At which biaxial strain in the (10-10) plane does the in-plane stress of Si (P6_3/mmc) reach -0.94 GPa, within 0.20 GPa? To answer this, we ran PBEsol calculations in GPAW. Runs exist for -1, -0.5, +0.5 and +1 % and for no other settings.

The first run, at +1 %, gives 2.07 GPa.

The value so far is too high. Since more stretching needs more tensile stress, the next setting to try is -0.5 %, which gives -1.08 GPa.

That is within the tolerance, so the search stops here.

Between the runs, an interpolated estimate for exactly -0.94 GPa is about -0.433 %.